## Progress on adjusting biaxial strain in the (001) plane to bring the band gap of SiSnC2 (P-4m2) to a target value

The question for SiSnC2 (P-4m2) is at which biaxial strain in the (001) plane its band gap reaches 3.028 eV, within 0.010 eV. We answer it with PBE0 calculations in PySCF. We did not relax the structures with the same method. They had been relaxed with PBE before these calculations. Only the settings 0, +0.8, +1.6 and +2.4 % are available for runs.

The first run, at 0 %, gives 2.809 eV. The first run already used the setting at the end of the range, and its value came out too low. Only settings on one side remain, so the next run used +0.8 %, which gave 2.881 eV. The last two runs define a straight line that crosses the target at about +2.43 %. At +2.4 %, the closest setting we can use, the result is 3.027 eV. That result falls inside the tolerance, and the search ends after three runs.